Candidates among crystals that contain gallium for a required band gap

Calculations with PW91 in GPAW were performed for one candidate at a time, in order to identify among 12 crystals that contain gallium one whose band gap is 5.06 eV, within 0.20 eV. Relaxation of the crystal structures had been carried out with PBEsol before these calculations.

Each candidate's mean atomic mass, known beforehand, is shown below.

```
candidate          mean atomic mass (u)
GaInAsP (Cm)                         73
GaGeSbSe4 (I-4m2)                    83
CaGa (Cmcm)                          55
Sc2GaInS6 (R3)                       47
GaB3P4 (P-43m)                       28
Al3GaO6 (R-3)                        25
GaInP2 (P-4m2)                       62
CeGa2Ni2 (I4/mmm)                    79
AlGaIn2O6 (P-6m2)                    42
Sc2Al2GaInN6 (C2)                    34
AlGaO3 (R3c)                         29
YMnGa (P4/nmm)                       71
```

Earlier results for crystals that contain gallium show that those with a higher mean atomic mass mostly have a smaller band gap. This relation was used to guide the choice of candidates.

The calculation for GaGeSbSe4, taken first, gave 0.00 eV. As the value fell short of the target, Al3GaO6, whose mean atomic mass is lower at 25 u, was calculated next and gave 4.92 eV. With this, the sought crystal was found after two runs in total.